For ReWSe2S2 (Pm), I determine with LDA calculations in SIESTA the biaxial strain in the (001) plane at which the mean nearest-neighbour distance comes to 2.422 Å within 0.001 Å. The settings available to me were 0, +1.5, +3 and +4.5 %, and I have no results in between.

At 0 %, the first calculation yields 2.419 Å. At this point my result was too low. It is known that stretching a crystal usually moves its atoms apart, so the next setting I chose was +3 %, and it yielded 2.428 Å. From a linear estimate based on the last two runs, I expect the target near +1.0 %. I run the closest available setting, +1.5 %, and obtain 2.422 Å. This is close enough to 2.422 Å to meet the tolerance, and I stopped there.